Sought here is the biaxial strain in the (001) plane at which HgPd (P4/mmm) attains a minimum optical phonon frequency of 115.14 cm⁻¹, within 0.40 cm⁻¹, as calculated with PET-OMat-S in UPET. For this search, the permitted settings are 0, +1.5, +3 and +4.5 % and no others.

The search begins at +3 %, which gives 118.13 cm⁻¹. The result exceeds the target. To find which way to move, a second run is made at 0 %, with 112.78 cm⁻¹. Drawing a straight line through the last two results puts the target near +1.3 %, so the next run is at +1.5 %. It gives 115.31 cm⁻¹. Since the result falls within the tolerance of the target, the search ends.